Which of these 11 crystals of space group P-3m1 has a mean nearest-neighbour distance of 2.29 Å, to within 0.03 Å? We work through them one at a time with SevenNet-0 in SevenNet.

The candidates and their known mean atomic mass are listed in the table below.

\begin{tabular}{lr}
\hline
candidate & mean atomic mass (u) \\
\hline
ScAlIn2O4 & 45.7 \\
PdPtS2 & 91.4 \\
NaLiNi4O6 & 30.1 \\
NbMnP2 & 52.4 \\
Mg3Bi2 & 98.2 \\
LaCeCu2Sn2 & 107.3 \\
Sr3Hf2TaO9 & 63.0 \\
TiAl2 & 33.9 \\
Mn3CdTe4 & 98.5 \\
TaWN2 & 98.2 \\
TaNb2Ru9 & 106.4 \\
\hline
\end{tabular}

To pick candidates we lean on earlier results for crystals of space group P-3m1: those with a higher mean atomic mass mostly have a larger mean nearest-neighbour distance. First up is NaLiNi4O6, with a result of 2.06 Å. Below target, so we go to NbMnP2, whose mean atomic mass is higher at 52.4 u. Result: 2.42 Å. Fitting a straight line to the last two results gives an estimated mean atomic mass of 44.3 u. ScAlIn2O4, at 45.7 u, is the best match left. It yields 2.12 Å. No crystal was found in this search. The rule we followed, read together with the values calculated so far, puts the mean atomic mass of the wanted crystal between 45.7 u and 52.4 u. We have no untried candidate in that interval, so the search stops. Of everything computed, NbMnP2 came nearest, with 2.42 Å.